Calculations with PET-OMAD-S in UPET are used to identify the biaxial strain in the (100) plane that brings the volume per atom of MgZr2PbS6 (Pmm2) to 26.930 Å³, within 0.030 Å³. Calculations can be performed only at the following settings: -1, -0.5, 0, +0.5 and +1 %.

The starting point is 0 %, which gives 27.169 Å³.

The result so far is too high. The relation that stretching a crystal usually gives it more volume determines the side on which the search continues, and the calculation at −1 % yields 26.946 Å³.

The result is therefore close enough to the target of 26.930 Å³, and the search ends after two runs.